Question: which of 12 crystals that contain aluminium has an effective hole mass of 1.17 mₑ, within 0.04 mₑ? The effective hole mass is calculated for one candidate at a time with PBEsol in GPAW 26.7.0.

The table below lists the band gap of each candidate, taken from earlier calculations.

| candidate | structure | band gap (eV) |
|---|---|---|
| Al5As4P | Cm | 1.31 |
| Al2GaInS6 | R3 | 1.61 |
| Al2Ag2SeS3 | C2 | 1.60 |
| BaHfAl2O6 | R32 | 3.15 |
| Al2Ga2Se3S3 | Cm | 0.82 |
| Al3InHg2Se8 | C2 | 1.26 |
| BaHfAl2O6 | I-42m | 3.34 |
| AlBAsN | P3m1 | 0.36 |
| YAlO3 | P6_3/mmc | 3.56 |
| Al2Ga5InAs8 | Cm | 0.39 |
| BaTiAl2O6 | P2_1/m | 1.68 |
| Al3SbAs2 | I-4m2 | 1.10 |

Among crystals that contain aluminium, a larger band gap has mostly gone with a larger effective hole mass in earlier results, and the search uses this as a guide.

1. The first candidate is AlBAsN, and its effective hole mass comes out as 0.32 mₑ.
2. The value is below target. A larger band gap should help, so BaHfAl2O6 (R32) (band gap 3.15 eV) was run next and gives 1.06 mₑ.
3. Linear estimate from the last two results: a band gap of about 3.56 eV. The closest candidate left is YAlO3, at 3.56 eV, which yields 1.16 mₑ.

Target of 1.17 mₑ met. This crystal is the one the search was after.